Among 12 crystals that contain silver, one with an elastic constant C12 of 56 GPa is sought. The tolerance is 2 GPa. Candidates are calculated one after the other with PET-OMat-S in UPET. Each candidate already has a calculated formation energy. The values are as follows.

| candidate | structure | formation energy (eV/atom) |
|---|---|---|
| GaAg6Sn | P-6m2 | −0.01 |
| TiCuAg | P3m1 | 0.09 |
| TiCuAg2 | P3m1 | 0.07 |
| AlCoAg2 | R-3m | 0.22 |
| Mn2NiAgSb2 | R3m | 0.02 |
| NiAg | WC type | 0.28 |
| AlAgTe2 | P-3m1 | −0.20 |
| EuCo3Ag2 | P6/mmm | 0.17 |
| MgScTlAg | F-43m | −0.25 |
| Ag2Pb | antifluorite | 0.26 |
| Cu2AgAuSn2 | I4mm | −0.04 |
| Y4InAgHg2 | R-3m | −0.47 |

Earlier results for crystals that contain silver show a trend. Those with a higher formation energy mostly have a higher elastic constant C12. This guides the choice. The rule applies only to crystals that contain silver. A first calculation for Mn2NiAgSb2 gives 69 GPa. Too high. The next pick is Cu2AgAuSn2, whose formation energy is lower, at −0.04 eV/atom. The result is 57 GPa. That is the crystal looked for. No further candidates are needed.